We sought the biaxial strain in the (10-10) plane at which the density of C (P6_3/mmc) reaches 3.78 g/cm³, within 0.02 g/cm³. The density was calculated with PET-OMat-S in UPET 0.3.1. Only -4.5, -3, -1.5 and 0 % are available as settings for the runs.

The first run, at 0 %, gives 3.48 g/cm³. The current result is too low. Because stretching a crystal usually lowers its density, the search moved to -3 %, which gave 3.68 g/cm³.

From a straight line through the last two results, the target lies at about -4.5 %. At -4.5 %, the closest setting, the value is 3.79 g/cm³. This is within the tolerance, and the search ends.